For Na2SO4 (Fddd), I want to know at which biaxial strain in the (001) plane the minimum direct gap equals 5.21 eV to within 0.02 eV. I run Quantum ESPRESSO with PBEsol at a series of settings to find out. For this question I am limited to the settings -1.5, 0, +1.5 and +3 %, and I cannot place runs between them.

My first calculation was at +1.5 %. The result is 4.98 eV. This is too low. One run does not tell me which direction to go, so I made a second run at 0 %, which gives 5.09 eV. Fitting a line to the last two runs puts the target at about -1.6 %, so I went to -1.5 % as the nearest setting. It gives 5.21 eV. That is close enough to the target of 5.21 eV, and the search ends here.